## Volume per atom of Ga (Cmce) as a function of strain along [100] under uniaxial stress

Calculations with revPBE+D3(BJ) in GPAW locate the strain along [100] under uniaxial stress that brings the volume per atom of Ga (Cmce) to 19.345 Å³, within 0.006 Å³. Values exist only at -1, -0.5, 0, +0.5 and +1 %, with no intermediate settings.

The search starts at 0 %, with 19.368 Å³.

The value so far is too high. Since stretching a crystal usually gives it more volume, the next run uses −0.5 %, which gives 19.343 Å³. The result matches the target of 19.345 Å³ within the tolerance, so the search ends after two runs.